The task is to find, among 11 crystals of space group I4/mmm that contain aluminium, one with a Debye temperature of 633.10 K within 20.00 K. Each candidate is calculated in turn with PET-OMAD-S in UPET 0.3.1.

Each candidate's mean atomic mass is listed here:

```
candidate  mean atomic mass (u)
Al2Pd3                     74.6
Al4Ag3                     61.6
HfAl3                      64.9
V2Al                       43.0
NbAl3                      43.5
VAl3                       33.0
Sc4AlN5                    27.7
Al2GaN3                    27.6
Al3Cu                      36.1
BaAl4                      49.1
TiAl3                      32.2
```

To choose the next candidate, use the trend seen earlier for crystals of space group I4/mmm that contain aluminium: those with a higher mean atomic mass mostly have a lower Debye temperature.

1. First comes Al2Pd3. Its Debye temperature is 276.98 K.
2. Since the value is too low, the search moves to a lower mean atomic mass. The choice is BaAl4 (49.1 u), which gives 314.40 K.
3. The result lies below the target, so Al2GaN3, whose mean atomic mass is lower at 27.6 u, is tried. It gives 941.75 K.
4. Next comes Al3Cu, whose mean atomic mass of 36.1 u is nearest to 38.2 u, where a straight line through the last two results reaches the target. It gives 354.56 K.
5. By a linear estimate from the last two results, the target lies at a mean atomic mass near 32.1 u. Closest among the rest is TiAl3, at 32.2 u, which gives 644.18 K.

The calculation for TiAl3 gives 644.18 K, which meets the target. In total, five runs were made.